We sought the share of Sr replaced by Ba at which the Debye temperature of SrF2 (fluorite) reaches 338.5 K, within 6.0 K, using PET-OMAD-S calculations in UPET. Calculations are available only at 0, 25, 50, 75 and 100 %.

We started at 75 % and obtained 280.1 K. The result fell short of the target. A second run at 50 % was needed to see which way to move, and it gave 305.1 K.

A straight line through the last two runs reaches the target at about 17 %. The nearest available setting is 25 %, which gave 338.4 K. This meets the tolerance. In total, the search required three runs.